Which of these 11 crystals that contain zirconium has an elastic constant C12 of 170 GPa, within 5 GPa? The elastic constant C12 is calculated with PET-OMAD-S in UPET 0.3.1, one candidate at a time.

Here are the candidates together with their formation energy, as found in earlier calculations.

```
candidate,formation energy (eV/atom)
Zr2Pd12Si3Ge (P-6),-0.7019
ZrTa2C3 (I4/mmm),-0.8007
Zr3Si3P8 (P-6),-0.2334
Zr4Sb4C (I4/mmm),-0.0124
ZrTiSi2 (P-6m2),-0.7055
Zr3TiH8 (I4/mmm),-0.6440
ZrHf3Mo8 (R3m),-0.1506
ZrTiMo4N6 (P-3m1),-0.9317
Zr3Nb2N5 (R-3m),-1.6498
ZrHf (R-3m),0.0455
Zr2Hf2TiN5 (I4mm),-1.9330
```

As a guide, earlier results show that crystals that contain zirconium with a higher formation energy mostly have a lower elastic constant C12. First up is ZrHf3Mo8, with a result of 151 GPa. Too low. Moving to a lower formation energy, the next choice is Zr3TiH8 (-0.6440 eV/atom), which yields 132 GPa. The result for Zr3TiH8 moved away from the target, against the rule of thumb, so the formation energy is not all that counts. The search goes on. To bring the value up, a crystal with a lower formation energy is needed. ZrTiMo4N6, with a formation energy of -0.9317 eV/atom, gives 169 GPa. That matches 170 GPa within the tolerance, so this crystal is the one sought, found after three runs.